We are looking for an effective electron mass of 0.291 mₑ, within 0.010 mₑ, among 11 crystals of space group P31m. The effective electron mass is calculated for one crystal at a time, with r2SCAN+D3(BJ)-ATM in the unnamed code.

Earlier calculations give the band gap for each candidate, as listed here.

```
candidate   band gap (eV)
MgZn2Si3N6           1.56
AlIn5N6              0.63
Mg2Zn3CdO6           1.75
In5BN6               0.44
GaIn5N6              0.32
MgZn2Cd3O6           0.77
Ge2SnSe3S3           0.64
ScIn5N6              1.01
Al6As5P              2.14
GeSn2Se3S3           0.93
MgZn3Cd2O6           1.14
```

This trend holds for crystals of space group P31m in earlier results: a larger band gap mostly comes with a larger effective electron mass. It helps us decide which candidate to try.

We start with MgZn3Cd2O6, which gives 0.196 mₑ.

This is too low, so a crystal with a larger band gap is chosen next: MgZn2Si3N6, with a band gap of 1.56 eV. It gives 0.284 mₑ.

So this crystal is the one we were looking for.